We have been determining, by calculation with MACE-MPA-0 in MACE 0.3.16, which biaxial strain in the (010) plane gives SnSiO4 (Cmmm) a density of 5.511 g/cm³ to within 0.010 g/cm³. The set of settings we were able to run comprises 0, +1, +2 and +3 % and nothing else.

A first run at +1 % yielded 5.612 g/cm³. Since stretching a crystal usually lowers its density, and the value found so far was too high, the search shifted to +3 %, where the result was 5.418 g/cm³. The last two runs, joined by a straight line, point to about +2.0 %. At +2 %, the nearest setting we could use, the calculation gave 5.514 g/cm³. Since this is within the tolerance, the search was complete.